We ask at which biaxial strain in the (0001) plane the strain normal to the plane of Si7Ge (R3m) reaches -0.33 %, within 0.06 %. We answer this with PET-OMat-S calculations in UPET 0.3.1. Calculations are available only at -1.6, -0.8, +0.8 and +1.6 %.

The first run, at +1.6 %, gives -0.57 %.

The current result is too low. It is known that a crystal that is stretched in a plane usually gets thinner across it. This points to +0.8 %, which yields -0.30 %. The result -0.30 % at +0.8 % lies within the tolerance. The search ends after two runs.